## Solving for the biaxial strain in the (0001) plane at which B7P3N4 (R3m) reaches a target in-plane stress

We seek the biaxial strain in the (0001) plane at which B7P3N4 (R3m) has an in-plane stress of 4.13 GPa, within 0.80 GPa. The calculations use GFN1-xTB in tblite 0.8.0. Only the following settings can be computed: -1.5, -0.75, +0.75 and +1.5 %.

First run: at −1.5 %, the value is −8.72 GPa.

The value so far is too low. We know that more stretching needs more tensile stress. The next setting is therefore +0.75 %. It gives 3.91 GPa. This is within the tolerance. The search ends.